Among 9 crystals that contain lead, a crystal with a formation energy within 0.090 eV/atom of -2.721 eV/atom is sought. Each candidate is calculated in turn with PBEsol, using Quantum ESPRESSO 7.5. The following table gives each candidate with its volume per atom, taken from earlier calculations.

```
candidate    structure  volume per atom (Å³)
SiPbP2           I-42d                 21.75
Pb5Te4Se        I4/mmm                 32.37
CrPbO4            Cmmm                 11.69
Y2TiPbO6           R32                 14.58
Zr2PbO3          P-6m2                 14.34
YPb3        Cu3Au type                 27.70
BaTi3Pb2O9        Cmmm                 12.23
CaZrHfPbO6         I-4                 13.31
MgPbSeS            R3m                 22.88
```

Among crystals that contain lead, a larger volume per atom has mostly gone with a higher formation energy in earlier results, and the search uses this as a guide.

The first candidate is Pb5Te4Se, with a formation energy of -0.394 eV/atom.

The value is too high, so we turn to Y2TiPbO6, whose volume per atom is smaller at 14.58 Å³. Its result is -2.719 eV/atom.

The crystal matches the target value -2.721 eV/atom within the tolerance, which ends the search.